Using VASP 6.6.1 and LDA, the volume per atom of 9 crystals of three elements is calculated one candidate at a time until a value of 25.69 Å³ within 0.30 Å³ is found. Each candidate is listed below with its known mean atomic mass.

| candidate | structure | mean atomic mass (u) |
|---|---|---|
| Co3Sn2S2 | R-3m | 68.33 |
| MgNiGe | Pnma | 51.88 |
| BaSnF4 | P4/nmm | 55.34 |
| V2AlC | P6_3/mmc | 35.22 |
| LiAlH4 | P4/mmm | 6.33 |
| Li2RuN2 | P-3m1 | 28.59 |
| LiNO3 | R-3c | 13.79 |
| Cd2SeS | P3m1 | 83.96 |
| Ti2AlN | P6_3/mmc | 34.18 |

Earlier results for crystals of three elements show that those with a higher mean atomic mass mostly have a larger volume per atom. For crystals of three elements, this is used to guide the choice. For Ti2AlN, the first candidate, a volume per atom of 12.59 Å³ is obtained. A higher mean atomic mass is sought because the last value is too low. The candidate Cd2SeS (83.96 u) is taken and gives 25.64 Å³. This crystal is therefore the one sought, and the search ends after two runs.